In this exercise, the effective electron mass of 10 crystals that contain yttrium is calculated one at a time with r2SCAN in the unnamed plane-wave code until one comes within 0.03 mₑ of 0.33 mₑ. For each candidate, the band gap was obtained in earlier calculations. The values are collected here.

```json
[
  {"candidate": "Y2ScAg3O6", "structure": "C2/m", "band gap (eV)": 2.739},
  {"candidate": "YNbSiGeO8", "structure": "I-4m2", "band gap (eV)": 3.265},
  {"candidate": "YScAg2S4", "structure": "Cmm2", "band gap (eV)": 1.266},
  {"candidate": "YS2", "structure": "C2/m", "band gap (eV)": 2.211},
  {"candidate": "YSc3Ga2N6", "structure": "P3m1", "band gap (eV)": 0.679},
  {"candidate": "RbYSeO", "structure": "Pmm2", "band gap (eV)": 1.198},
  {"candidate": "LaY3Al4O12", "structure": "Im-3m", "band gap (eV)": 3.551},
  {"candidate": "YGaN2", "structure": "R-3m", "band gap (eV)": 1.932},
  {"candidate": "Y4P2Te3", "structure": "P-43m", "band gap (eV)": 0.332},
  {"candidate": "LaYGa2O6", "structure": "I-42m", "band gap (eV)": 4.163}
]
```

To pick the next candidate, we use a trend seen in earlier results for crystals that contain yttrium: a larger band gap mostly comes with a larger effective electron mass. As a first candidate, YGaN2 gives 0.43 mₑ. With the value above the target, YScAg2S4 is chosen for its smaller band gap of 1.266 eV. It yields 1.08 mₑ. Against the rule of thumb, YScAg2S4 takes the result further from the target. Clearly band gap is not the only factor, and the search continues. With the value above the target, YSc3Ga2N6 is chosen for its smaller band gap of 0.679 eV. It yields 0.33 mₑ. The search among the candidates therefore ends with this crystal, whose result lies within the tolerance.